This section determines the biaxial strain in the (0001) plane at which the band gap of ZnS (P6_3mc) equals 1.90 eV to within 0.02 eV, using PBEsol calculations in GPAW 26.7.0. Within the present scheme, calculations are possible exclusively at 0, +1.2, +2.4 and +3.6 %.

The search begins at 0 %, where the value is 2.12 eV.

The search began at an extreme of the available settings. The value obtained there was too high, which leaves only settings on one side. Of these, +1.2 % is taken next and gives 2.04 eV.

A linear estimate from the last two runs gives about +3.3 %. Since +3.6 % is the nearest available setting, it is used next, yielding 1.78 eV.

Linear estimation from the last two results places the target near +2.5 %. The closest setting available is +2.4 %, where the value is 1.90 eV.

The target is reached at +2.4 %, where the value is 1.90 eV. In total, four runs were required.

The table below lists every run from the preceding description, ordered by time of execution.

| strain (%) | band gap (eV) |
|---|---|
| 0 | 2.12 |
| 1.2 | 2.04 |
| 3.6 | 1.78 |
| 2.4 | 1.90 |